### Screening crystals of space group P3m1 for a target band gap

Which of 12 crystals of space group P3m1 has a band gap of 0.831 eV, within 0.100 eV? We calculate the band gap for one candidate at a time with HSE06 in VASP 6.6.1. Earlier calculations provide the following values of the volume per atom for the candidates.

\begin{tabular}{lr}
\hline
candidate & volume per atom (Å³) \\
\hline
Zn5HgSe2S4 & 22.0 \\
Cd5HgSe2S4 & 26.8 \\
Zr2HfSiC4 & 14.7 \\
ZnBePbSe3 & 25.0 \\
GaInSb2 & 31.9 \\
Mg2ZnAs2 & 20.1 \\
InSiCN & 12.5 \\
AlAgO2 & 10.7 \\
YBiO3 & 14.5 \\
Rb2KNb3O9 & 13.4 \\
MgZnS2 & 21.3 \\
Hg3Se2S & 28.4 \\
\hline
\end{tabular}

The choice follows a trend in earlier results for crystals of space group P3m1: where the volume per atom is larger, the band gap is mostly smaller.

1. A calculation on Rb2KNb3O9 opens the search and returns 4.102 eV.
2. To bring the result down toward the target, we choose a larger volume per atom: Hg3Se2S with 28.4 Å³, giving 0.000 eV.
3. From a straight line through the two latest points, the target lies at a volume per atom of about 25.4 Å³. Among the rest, ZnBePbSe3 with 25.0 Å³ is closest. It returns 0.869 eV.

With 0.869 eV, ZnBePbSe3 falls within the tolerance, and the search stops after three runs.